# The pressure that gives HfS2 (CdI2 type) a chosen volume per atom

The search varies the pressure until the volume per atom of HfS2 (CdI2 type) matches 20.03 Å³ within 0.03 Å³, using PBEsol in the unnamed code. Only the settings -2, -1, 0, 0.3, 0.7, 1.5, 3, 5, 7.5 and 10 GPa are available for this search.

A first run at 0 GPa returns 20.26 Å³.

The current value is too high. It is known that pressure lowers the volume per atom. This points the search to 5 GPa, and the run there gives 18.63 Å³.

By a linear estimate from the last two runs, the target lies at about 0.71 GPa. At the nearest setting, 0.7 GPa, the result is 19.96 Å³.

A linear estimate from the last two runs puts the target near 0.47 GPa. The run at 0.3 GPa, the closest setting available, gives 20.12 Å³.

No available setting meets the target of 20.03 Å³. It lies between the results for the neighbouring settings 0.3 GPa and 0.7 GPa, neither of which comes close enough. The nearer one, 0.7 GPa, gives 19.96 Å³, and linear interpolation places the target near 0.52 GPa.